## Matching a desired density within a set of crystals of space group R-3m

To find a crystal among 8 crystals of space group R-3m whose density is 5.84 g/cm³, within 0.20 g/cm³, we run PET-OMAD-S calculations in UPET for one candidate at a time. We already know the mean atomic mass of every candidate, as the table below shows.

```
candidate  mean atomic mass (u)
ZrTaNb2N4                  64.3
CoCuO2                     38.6
Ca2HN                      23.8
MgZn                       44.8
CsBiF4                     69.6
Ti5Al2C3                   32.9
HfSn3S8                    65.9
Ni3Pb2Se2                 106.9
```

The choice is guided by a trend seen in earlier results for crystals of space group R-3m: a higher mean atomic mass mostly comes with a higher density.

For MgZn, the first candidate, the result is 4.19 g/cm³. Since the result is too low, we move to HfSn3S8, whose mean atomic mass of 65.9 u is higher. Its result is 4.79 g/cm³. The last two results, taken along a straight line, point to a mean atomic mass of about 102.8 u. Among those left, Ni3Pb2Se2 with 106.9 u is nearest, and it gives 9.74 g/cm³. A linear estimate from the last two results suggests a mean atomic mass near 74.6 u. The closest remaining candidate is CsBiF4, at 69.6 u, which yields 5.92 g/cm³. This is the crystal that was sought, so the search ends here.